For AlAs (zinc blende), we look for the pressure that gives a lattice parameter a of 5.6281 Å within 0.0090 Å. Each run is a calculation with PBEsol in Quantum ESPRESSO 7.5. Runs are available at 0, 2, 4 and 8 GPa and at no other settings.

A first calculation is made at 0 GPa. The result is 5.6738 Å.
Because the current value is too high and pressure usually shortens the lattice parameters, the setting is moved accordingly. The run at 4 GPa gives 5.5802 Å.
The last two runs suggest, by a linear estimate, a setting of about 2.0 GPa. The closest one available is 2 GPa, and it yields 5.6244 Å.
With this value the target of 5.6281 Å is met within the tolerance, and the search is finished.